### Finding a crystal with a given maximum zone-centre phonon frequency without LO shift among crystals of space group R32

We now ask which of 11 crystals of space group R32 has a maximum zone-centre phonon frequency without LO shift of 394.47 cm⁻¹, within 20.00 cm⁻¹, calculating the maximum zone-centre phonon frequency without LO shift for one candidate at a time with PBEsol in VASP.

From earlier calculations we already know the volume per atom of each candidate, as listed in the following table.

| candidate | volume per atom (Å³) |
|---|---|
| ScGaO3 | 10.68 |
| PtRu5 | 13.56 |
| CdSiO3 | 10.23 |
| V3S2 | 13.84 |
| Au5Sn | 17.85 |
| MgSiO3 | 8.72 |
| MgSnO3 | 11.31 |
| LaLuAl2O6 | 10.32 |
| MgGeO3 | 9.69 |
| AlFeO3 | 9.18 |
| YAl2InO6 | 10.01 |

For crystals of space group R32, earlier results suggest that the volume per atom and the maximum zone-centre phonon frequency without LO shift tend to move in opposite directions: a larger volume per atom mostly comes with a lower maximum zone-centre phonon frequency without LO shift. This helps us choose among the candidates.

The first candidate is MgSnO3, and the calculation gives a maximum zone-centre phonon frequency without LO shift of 636.29 cm⁻¹. Since the result is too high, V3S2 comes next. Its volume per atom of 13.84 Å³ is larger. The calculation gives 457.89 cm⁻¹. This is too high, so a crystal with a larger volume per atom is chosen next: Au5Sn, with a volume per atom of 17.85 Å³. It gives 141.87 cm⁻¹. At this point the search can go no further. The rule we have followed, together with what the calculations have shown, puts the volume per atom of the wanted crystal somewhere between 13.84 Å³ and 17.85 Å³, yet none of the remaining candidates lies there. Of everything computed in the three runs, the value for V3S2 came closest, at 457.89 cm⁻¹.